Crystals that contain cadmium screened for a given band gap

The question was which of 9 crystals that contain cadmium would give a band gap of 0.51 eV, with a tolerance of 0.08 eV. Candidates were calculated one after the other with PBE in VASP 6.6.1.

We started from the mean nearest-neighbour distance of the candidates, which earlier calculations had already provided, as given below.

```
candidate	structure	mean nearest-neighbour distance (Å)
Mg2ZnCdS4	P3m1	2.438
CdPbTe2	Pmn2_1	2.950
MgZnCd2Te4	Ama2	2.761
Zn2CdSe3	Cc	2.513
Mg2Cd3Te4S	Cm	2.718
Cd4Se3S	Pm-3m	2.843
Cs2CdFeC6N6	Fm-3m	1.629
Zn2CdNi	P4/mmm	2.613
Al2CdTe4	I-4	2.690
```

Earlier results for crystals that contain cadmium showed that those with a larger mean nearest-neighbour distance mostly had a smaller band gap, and this guided the choice of candidates.

First, Cs2CdFeC6N6 was calculated, giving a band gap of 4.04 eV. Since the value was too high, the next candidate had a larger mean nearest-neighbour distance. This was Mg2Cd3Te4S, with a mean nearest-neighbour distance of 2.718 Å, and it gave 1.12 eV. Drawing a straight line through the last two results gave a mean nearest-neighbour distance of about 2.945 Å for the target. We chose CdPbTe2, whose mean nearest-neighbour distance of 2.950 Å was nearest among those left, and obtained 0.54 eV. That result matched 0.51 eV within the tolerance, so the search stopped after three runs.